### Worked solution: a target minimum direct gap among films that contain magnesium

Here I look among 8 films that contain magnesium for one with a minimum direct gap of 2.873 eV within 0.060 eV, calculating each candidate in turn with r2SCAN+D3(BJ)-ATM in the unnamed plane-wave code.

Earlier calculations give the mean nearest-neighbour distance of each candidate, as listed below.

```
candidate        crystal structure    film  mean nearest-neighbour distance (Å)
MgZn2O3(11-20)                P3m1   9.8 Å                               1.9184
MgZnO2(11-20)                 R-3m   7.5 Å                               2.0338
Mg2ZnCd2S5(100)               Imm2   4.0 Å                               2.3499
Mg3Cd2O5(010)                 Immm   4.4 Å                               2.1408
Mg3Zn2O5(110)               I4/mmm   6.4 Å                               2.0939
Li2MgZrO4(100)               I-4m2   8.4 Å                               2.0412
MgSnO3(11-20)                  R-3   8.0 Å                               1.9979
MgGeN2(100)                 Pna2_1  11.0 Å                               1.8593
```

I choose using a trend from earlier results for films that contain magnesium: where the mean nearest-neighbour distance is larger, the minimum direct gap is mostly larger as well.

The first candidate is MgSnO3(11-20). Its minimum direct gap is 1.971 eV.

Since that falls short, I pick Mg3Cd2O5(010), with the larger mean nearest-neighbour distance of 2.1408 Å. Its result is 2.255 eV.

The value is too low, so the next candidate is Mg2ZnCd2S5(100), with a larger mean nearest-neighbour distance of 2.3499 Å. It yields 2.990 eV.

After three runs, the results and the rule that guided the search place the wanted crystal at a mean nearest-neighbour distance between 2.1408 Å and 2.3499 Å. None of the candidates I have not yet tried has a mean nearest-neighbour distance in that range, so the search ends without a match. The closest result I obtained was that of Mg2ZnCd2S5(100), at 2.990 eV.